For CdGeP2 (I-42d), the aim is to find the biaxial strain in the (001) plane at which the mean nearest-neighbour distance comes to 2.401 Å within 0.001 Å. Calculations with r2SCAN, carried out in the unnamed plane-wave code, settle the matter. At our disposal are runs at the settings -1, -0.5, 0, +0.5 and +1 % and at no others, and it is within this set that the answer has to be found.

The first run, at 0 %, gives 2.394 Å.

It is known that stretching a crystal usually moves its atoms apart. With the current value too low, this fixes the side on which the search must continue, and the run with +1 % returned 2.400 Å.

The result falls within the tolerance of the target, and the search is complete after two runs.